Here we search 15 crystals of space group R3m for one whose shear modulus comes to 84.6 GPa within 2.0 GPa. Calculations with rigid-ion Morse in LAMMPS are run for one candidate at a time.

The table below lists the volume per atom for each candidate, taken from earlier calculations.

```
candidate    volume per atom (Å³)
MgCo4O5                     12.04
Sc2ZnO4                     12.39
CaZnFe4O8                   10.90
MgSc3ZnAlO8                 11.34
TiZn3NiSiO8                 10.00
Mg4Zn3O7                     9.32
MgAl2O4                      9.28
MgZn4O5                     11.74
MgSc2O4                     12.53
Mg3Zn4O7                    11.85
Mg2Zn5O7                    11.78
MgZnO2                      11.88
Mg3Al2O6                    10.47
TiZnNi3SiO8                 10.04
Sr3CaAl6O13                 15.73
```

To choose among the candidates, we relied on a trend seen in earlier results for crystals of space group R3m: a larger volume per atom mostly goes with a lower shear modulus.

1. First we calculate MgZn4O5, which gives 36.2 GPa.
2. That lies below the target, so we move to MgAl2O4, which has a smaller volume per atom of 9.28 Å³. The calculation gives 89.4 GPa.
3. Drawing a straight line through the last two results, we expect the target near a volume per atom of 9.50 Å³. The closest remaining candidate is Mg4Zn3O7 (9.32 Å³), which yields 105.8 GPa.
4. Against the rule of thumb, Mg4Zn3O7 takes us further from the target. The volume per atom is clearly not the whole story, but the search goes on. We need to bring the value down, so the next crystal should have a larger volume per atom. We pick Mg3Al2O6 (10.47 Å³) and get 31.1 GPa.
5. From a linear estimate based on the last two results, a volume per atom of about 9.65 Å³ should reach the target. The best match left is TiZn3NiSiO8, at 10.00 Å³, which gives 85.3 GPa.

This is the crystal we were looking for, so the search ends here after five runs.